# Picking a crystal by ionisation energy from films with (11-20) faces

I look among 13 films with (11-20) faces for one with an ionisation energy of 5.47 eV, to within 0.04 eV. Each candidate is calculated in turn with LDA in CP2K 2026.2. Before these calculations I had relaxed all crystal structures with PBEsol. The band gap of every candidate is known from earlier calculations. I list them here.

| candidate | crystal structure | film | band gap (eV) |
|---|---|---|---|
| Ca2SbCl(11-20) | P3m1 | 9.2 Å | 1.17 |
| Pb5TeSeS3(11-20) | R3m | 4.3 Å | 1.45 |
| AlInAsP(11-20) | R3m | 4.1 Å | 1.83 |
| Ga5As4P(11-20) | R3m | 7.9 Å | 0.95 |
| AlGa2As2P(11-20) | P3m1 | 4.0 Å | 1.72 |
| AlGa2In2As5(11-20) | R3m | 6.2 Å | 0.29 |
| InCuO2(11-20) | P6_3/mmc | 6.6 Å | 0.28 |
| Al4C3(11-20) | R-3m | 5.0 Å | 0.21 |
| GaIn2As3(11-20) | P3m1 | 4.2 Å | 1.49 |
| AlGaPN(11-20) | P3m1 | 3.5 Å | 2.41 |
| InTlS2(11-20) | R-3m | 7.7 Å | 0.83 |
| GaInAsN(11-20) | P3m1 | 7.5 Å | 0.53 |
| SiGe2Sn(11-20) | P3m1 | 4.1 Å, H-capped | 2.50 |

In earlier results for films with (11-20) faces, band gaps and ionisation energies mostly rise together, a larger band gap with a higher ionisation energy. That guides which candidate I try. For Al4C3(11-20), the first candidate, the ionisation energy is 4.74 eV. Too low, so next a crystal with a larger band gap: GaIn2As3(11-20), at 1.49 eV. It gives 5.24 eV. Drawing a straight line through the last two points, I expect the target near a band gap of 2.08 eV. I take AlInAsP(11-20) (1.83 eV) and get 5.69 eV. Taking the last two results as a straight line, the target lies at a band gap near 1.66 eV, so I calculate AlGa2As2P(11-20) (1.72 eV) next: 5.56 eV. Stopping the search. The rule I followed, together with the results so far, points to a band gap between 1.49 eV and 1.72 eV for the crystal I am after. I have no untried candidate in that window. Of everything I computed, AlGa2As2P(11-20) came closest, at 5.56 eV.